Goal: find which of 11 sheets that contain sulfur has an in-plane Young's modulus of 50.81 N/m, within 2.00 N/m. We calculate the in-plane Young's modulus one candidate at a time with MACE-MPA-0 in MACE 0.3.16. Earlier calculations supply the mean nearest-neighbour distance of the candidates. They appear in the following table.

\begin{tabular}{lr}
\hline
candidate & mean nearest-neighbour distance (Å) \\
\hline
WS2 & 2.42 \\
Cd2SeS & 2.74 \\
VSeS & 2.41 \\
Nb2SeS3 & 2.51 \\
GeS & 2.45 \\
Zr2VWS8 & 2.45 \\
SnS2 & 2.60 \\
NbWS4 & 2.43 \\
GePbSe2S2 & 2.60 \\
HfSnS4 & 2.57 \\
HfS2 & 2.55 \\
\hline
\end{tabular}

For sheets that contain sulfur, earlier results link a larger mean nearest-neighbour distance to a lower in-plane Young's modulus in most cases. That guides which candidate comes next. We begin the search at NbWS4, which yields 104.88 N/m. We need a lower value and turn to SnS2, with a larger mean nearest-neighbour distance of 2.60 Å. It returns 64.17 N/m. Since the value is too high, we try Cd2SeS, which has a larger mean nearest-neighbour distance (2.74 Å). Result: 50.90 N/m. The result meets the target of 50.81 N/m, so this crystal is the answer.